At which biaxial strain in the (0001) plane does InSbTeSe2 (R3m) have a strain normal to the plane of −1.1 %, to within 0.2 %? Calculations with PBE+D3(BJ) in the unnamed code are used to answer this. For now, the runs are limited to the settings -2, -1, +1 and +2 %.

At −2 %, the first result is 2.3 %. At present the value is too high. Physics tells us that a crystal that is stretched in a plane usually gets thinner across it, so −1 % comes next. Its result is 1.2 %. Next, +1 % is chosen as the setting nearest to +1.1 %, where a straight line through the last two runs meets the target. It gives −1.2 %. Being within the tolerance, this result concludes the search.